## Finding a target maximum zone-centre phonon frequency without LO shift among crystals of the CsCl type

I looked for a crystal with a maximum zone-centre phonon frequency without LO shift of 174.54 cm⁻¹, within 5.00 cm⁻¹, among 8 crystals of the CsCl type, working through them one at a time with MACE-MPA-0 in MACE.

The mean atomic mass was known beforehand for all candidates, and I have listed it in the table below.

```
candidate,mean atomic mass (u)
OsSi,109
ScPt,120
TmCd,141
BaCd,125
MgTi,36
NbPt,144
InGe,94
CoRh,81
```

For crystals of the CsCl type, earlier results show the mean atomic mass and maximum zone-centre phonon frequency without LO shift mostly move in opposite directions: where the mean atomic mass is higher, the maximum zone-centre phonon frequency without LO shift is mostly lower. That guided the choice.

The search began with MgTi, at 295.28 cm⁻¹.

This was too high, which called for a higher mean atomic mass. I chose CoRh at 81 u, and the result was 177.58 cm⁻¹.

That matches 174.54 cm⁻¹, so this crystal is the one the search was after.